## A search by formation energy among crystals that contain magnesium

Question: which of 13 crystals that contain magnesium has a formation energy of -2.08 eV/atom, within 0.09 eV/atom? The formation energy is calculated with MACE-MPA-0 in MACE, one candidate at a time.

We start from known values. Earlier calculations give the following volume per atom for the candidates:

| candidate | structure | volume per atom (Å³) |
|---|---|---|
| MgZn4S5 | I-4 | 20.77 |
| MgZnO2 | Pmmm | 9.93 |
| Mg4PbAs2P2 | P4/mmm | 24.52 |
| BaMgZrTiO6 | F-43m | 13.41 |
| MgSi2GeP4 | I-4 | 21.46 |
| MgPb3S4 | Pm-3m | 25.46 |
| Mg2SbCl | R3m | 26.64 |
| Mg4CdTeS4 | R3m | 25.95 |
| Mg3Hg3Se4S2 | Cm | 27.76 |
| Mg2TiGeO6 | C2/m | 9.73 |
| MgSiN2 | R3m | 11.08 |
| MgSc2Ga2 | P4/mbm | 20.14 |
| BaMgSO | R3m | 20.34 |

The choice rests on earlier results for crystals that contain magnesium. In these, the volume per atom and the formation energy mostly rise together. The search begins with BaMgSO, whose formation energy is -1.92 eV/atom. Too high. Next comes a crystal with a smaller volume per atom, MgSc2Ga2 (20.14 Å³). Result: -0.53 eV/atom. MgSc2Ga2 breaks the rule of thumb. Its result lies further from the target. Other factors besides the volume per atom matter. The search continues. Since the result is too high, the next candidate has a smaller volume per atom. This is Mg2TiGeO6, with 9.73 Å³. Its result: -2.55 eV/atom. Draw a straight line through the last two results. The target falls at a volume per atom of roughly 12.15 Å³. Next: MgSiN2, with 11.08 Å³. It gives -0.88 eV/atom. The last two results define a straight line. It meets the target near a volume per atom of 10.11 Å³. Closest left: MgZnO2, at 9.93 Å³, giving -2.13 eV/atom. The tolerance is met, so this is the crystal we wanted.